The task is to find the share of Ge replaced by Si at which Ge3Sn (P3m1) has a lattice parameter c of 13.45 Å, within 0.02 Å. Calculations with r2SCAN, run in GPAW 26.7.0, provide the answer. The available runs cover 0, 16.7, 66.7, 83.3 and 100 % and nothing in between.

The first run, at 100 %, gives 13.33 Å. The search began at one boundary of the settings, where the value proved too low. Moving to the only side left, it tries 66.7 % and finds 13.44 Å. This lies close enough to the target to end the search.